**Finding the share of Al replaced by Ga that gives MgAl2O4 (spinel) the Young's modulus we want**

You wanted to know at which share of Al replaced by Ga MgAl2O4 (spinel) has a Young's modulus of 213.35 GPa, to within 2.00 GPa. I ran SG4 in VASP 6.6.1 at several settings to find out. Keep in mind that the calculations can only be done at 0, 25, 50, 75 and 100 %.

I started at 0 %, which gave 251.44 GPa. After the first result came back too high at an end of the range, the search could only go one way. 50 % was next in line and returned 227.13 GPa. Going by a straight line through the last two points, about 78 % should hit the target. The nearest setting, 75 %, gave 213.15 GPa. With that, the target of 213.35 GPa is met within the tolerance, and the search is done.